This part concerns Co3NiRuSi10 (Cm). Using PET-OMat-S calculations in UPET, I search for the strain along [010] under uniaxial stress at which its uniaxial stress is −3.111 GPa, give or take 0.300 GPa. My runs are restricted to -2, -1, +1 and +2 %.

At −1 % I get −1.611 GPa. The value so far was too high. Since more stretching needs more tensile stress, I moved to −2 %, on the side this points to, and obtained −2.947 GPa. This is within the tolerance, so I stopped the search after two runs.